**Matching a set Fermi velocity within crystals of space group R-3m that contain tungsten**

The aim is to find, among 10 crystals of space group R-3m that contain tungsten, one with a Fermi velocity of 4.67 ×10⁵ m/s, within 0.07 ×10⁵ m/s. Candidates are calculated one by one with r2SCAN in GPAW.

Previously calculated volume per atom for each candidate:

```json
[
  {"candidate": "HfWC2", "volume per atom (Å³)": 11.275},
  {"candidate": "NbWSi2", "volume per atom (Å³)": 16.302},
  {"candidate": "HfW", "volume per atom (Å³)": 18.765},
  {"candidate": "CuW", "volume per atom (Å³)": 14.153},
  {"candidate": "WMoC2", "volume per atom (Å³)": 10.386},
  {"candidate": "TiW", "volume per atom (Å³)": 16.513},
  {"candidate": "WMo", "volume per atom (Å³)": 16.250},
  {"candidate": "TaW", "volume per atom (Å³)": 17.436},
  {"candidate": "NbW", "volume per atom (Å³)": 17.372},
  {"candidate": "TaWSi2", "volume per atom (Å³)": 16.282}
]
```

Trend from earlier results, limited to crystals of space group R-3m that contain tungsten: larger volume per atom, mostly lower Fermi velocity. Candidates are picked accordingly.

The search starts with WMoC2, which gives 6.42 ×10⁵ m/s.

The result exceeds the target. Next is a crystal with a larger volume per atom, WMo (16.250 Å³), which gives 7.03 ×10⁵ m/s.

Against expectation, WMo moved the result away from the target. The volume per atom is a rough guide only. To bring the value down, TaW is taken next, with a larger volume per atom of 17.436 Å³. It gives 5.20 ×10⁵ m/s.

Since the value is above the target, a candidate with a larger volume per atom follows: HfW, at 18.765 Å³. Result: 4.66 ×10⁵ m/s.

It matches the target of 4.67 ×10⁵ m/s. Search complete after four runs.